The question here is which of 9 crystals that contain sodium has a heat capacity at 300 K of 25.46 J/(K·mol of atoms), within 0.20 J/(K·mol of atoms). The heat capacity at 300 K is calculated one candidate at a time with PET-OMAD-S in UPET.

Earlier calculations provide the mean nearest-neighbour distance for every candidate, as summarised below.

| candidate | structure | mean nearest-neighbour distance (Å) |
|---|---|---|
| NaNO3 | R-3c | 1.485 |
| NaAgCl2 | P4/mmm | 2.740 |
| Na2Te | antifluorite | 3.141 |
| Na4Mg3ZnAs4 | I-42m | 2.757 |
| NaMgSb | P4/nmm | 2.976 |
| NaLi7Se4 | P-43m | 2.599 |
| Na4MgZn3As4 | I-42m | 2.733 |
| NaLi2Rh3O6 | C2/m | 2.075 |
| NaLi5Sb2 | P3m1 | 2.756 |

Since earlier results for crystals that contain sodium show that a larger mean nearest-neighbour distance mostly goes with a higher heat capacity at 300 K, the mean nearest-neighbour distance serves as a guide in this search. The search begins with NaLi2Rh3O6. Its calculated heat capacity at 300 K is 20.23 J/(K·mol of atoms). To bring the value up, we go to a larger mean nearest-neighbour distance. The candidate Na2Te, at 3.141 Å, gives 25.46 J/(K·mol of atoms). Since this is within the tolerance of the target, no further crystals need to be examined.